The task is to find the pressure at which TaNbC2 (P-6) has a lattice parameter c of 5.9292 Å, within 0.0020 Å. I use PET-MAD-S 1.6 calculations in UPET 0.3.1 for it. Keep in mind that the setup allows 0, 2, 4 and 8 GPa and nothing else.

The first run, at 0 GPa, gives 5.9402 Å. So far the value comes out too high. I choose 2 GPa next because pressure usually shortens the lattice parameters, and it gives 5.9278 Å. That is within the tolerance, and the search stops here.